Search over biaxial strain in the (0001) plane for the target electronic permittivity of LaAlO3 (R-3c)

We looked for the biaxial strain in the (0001) plane at which the electronic permittivity of LaAlO3 (R-3c) comes to 4.809, allowing a tolerance of 0.004. Each run used PBEsol in Quantum ESPRESSO 7.5. Bear in mind that we can only look at -4.5, -3, -1.5 and 0 %, since those are the settings for which runs can be done here.

At 0 %, the starting point, the result is 4.754. The first run sat at one end of the available settings and its value came out too low. That leaves only the settings on one side, so the next run uses −3 %, which gives 4.809. The search is finished: the result lies within the tolerance, reached in two runs.